At what pressure does the minimum optical phonon frequency of La2O3 (P-3m1) come to 116 cm⁻¹, within 1 cm⁻¹? Calculations with PBEsol in VASP answer this. The available settings are limited to 0, 3, 6 and 9 GPa.

Our first try is at 0 GPa, which gives 104 cm⁻¹.

The value from the first run, made at one end of the range of settings, is too low. The remaining candidates all lie on one side of it. Taking 3 GPa next, we get 108 cm⁻¹.

From a straight line through the previous two runs, the estimate is about 9.0 GPa. The next run is at 9 GPa, as near to it as we can get, giving 116 cm⁻¹.

The result falls within the tolerance, so the search is finished after three runs.